This memo describes a search for the biaxial strain in the (001) plane at which ZrCu (CsCl type) has a volume per atom of 17.280 Å³, with a tolerance of 0.008 Å³. The calculations use r2SCAN in GPAW 26.7.0. Only the following settings can be evaluated: -1.5, -0.75, 0, +0.75 and +1.5 %.

The starting point is 0 %. The result there is 17.246 Å³.

The value so far is too low. Since stretching a crystal usually gives it more volume, the next run uses +0.75 %, which gives 17.279 Å³. This satisfies the tolerance, and the search is concluded.